### MnFeNi6 (P4/mmm) and shear strain between [110] and [001]: a step-by-step search for a wanted mean nearest-neighbour distance

Suppose we want the mean nearest-neighbour distance of MnFeNi6 (P4/mmm) to be 2.445 Å, within 0.001 Å. At which shear strain between [110] and [001] does this happen? We find out through calculations with PBEsol, run in VASP 6.6.1. Only 0, +1.2, +2.4 and +3.6 % are available as settings for the runs, and any answer must be chosen from among them.

The first run is made at +3.6 % and gives a value of 2.434 Å. Since the first run sat at the edge of the available settings and its value was too low, all remaining candidates lie on one side. Of these, +2.4 % comes next, and it gives 2.445 Å. The result lies within the tolerance, which means the search is finished. Reaching 2.445 Å took two runs.